### Locating the strain along [0001] under uniaxial stress that gives BN (P6_3/mmc) a chosen volume per atom

The aim is to find the strain along [0001] under uniaxial stress at which the volume per atom of BN (P6_3/mmc) reaches 9.03 Å³, to within 0.01 Å³. Calculations with r2SCAN+rVV10 in VASP 6.6.1 are used for this. The choice of setting is confined to 0, +1, +2 and +3 %.

The first run, at 0 %, gives 8.85 Å³. +2 % is chosen next because the value is too low and stretching a crystal usually gives it more volume. It gives 9.03 Å³. That meets the target of 9.03 Å³ within the tolerance, and the search stops after two runs.